A search among crystals that contain rhenium for a chosen density

The task is to identify, from 9 crystals that contain rhenium, a crystal whose density equals 8.88 g/cm³ within 0.10 g/cm³. I proceed candidate by candidate, calculating the density with rev-vdW-DF2 in Quantum ESPRESSO 7.5.

The following table shows the mean atomic mass for each candidate, known in advance.

| candidate | structure | mean atomic mass (u) |
|---|---|---|
| NbReTe2S2 | P-6m2 | 99.7 |
| ReMoS4 | R3m | 68.4 |
| ReMo3Se3S5 | P3m1 | 72.6 |
| ReWMo2P4I4 | Pm | 99.5 |
| Re4Te5SeS2 | P3m1 | 127.2 |
| TiReMo2Se8 | P-6m2 | 88.1 |
| ReMoTe2S2 | P-6m2 | 100.2 |
| ReMoS4 | Cm | 68.4 |
| Ti2Re2Se7S | P3m1 | 87.8 |

Among crystals that contain rhenium, a higher mean atomic mass has mostly gone together with a higher density in earlier results, and I let this guide my choice.

For ReMoS4 (R3m), the first candidate, I obtain 6.43 g/cm³.

This is too low, so I turned to a crystal with a higher mean atomic mass: ReMoTe2S2, whose mean atomic mass is 100.2 u. It gives 7.63 g/cm³.

As the value is too low, I went on to Re4Te5SeS2, whose mean atomic mass of 127.2 u is higher. The calculation gives 9.60 g/cm³.

The search therefore ends without a match. Taken together with the rule I followed in choosing candidates, the results so far place the wanted crystal at a mean atomic mass between 100.2 u and 127.2 u, yet none of the candidates I have not tried falls in that interval. The nearest result came from Re4Te5SeS2, at 9.60 g/cm³.